Problem: find one of 10 crystals of space group Pm that contain arsenic with a band gap of 1.44 eV, allowing 0.07 eV. Calculations use HSE06 in VASP 6.6.1, one candidate at a time. Before the calculations, each structure was relaxed using PBE. Each candidate's mean atomic mass, known in advance, is given below.

| candidate | mean atomic mass (u) |
|---|---|
| Al2Ga2SbAs3 | 67.49 |
| AlGaIn2Sb2As2 | 89.96 |
| ScAlGa2As4 | 63.88 |
| In8As7P | 92.12 |
| Al8As7P | 48.21 |
| Al12Sb2As9P | 53.02 |
| AlInSbAs | 84.62 |
| Al4AsP3 | 34.47 |
| Ga8As7P | 69.58 |
| Li4Mn3FeAs4O16 | 28.72 |

The choice is guided by a trend seen in earlier results for crystals of space group Pm that contain arsenic: a higher mean atomic mass mostly comes with a smaller band gap.

The first candidate is AlInSbAs. Its band gap comes out as 0.70 eV. This is too low, so a crystal with a lower mean atomic mass is tried next: ScAlGa2As4, whose mean atomic mass is 63.88 u. It gives 1.41 eV. The search therefore ends with this crystal.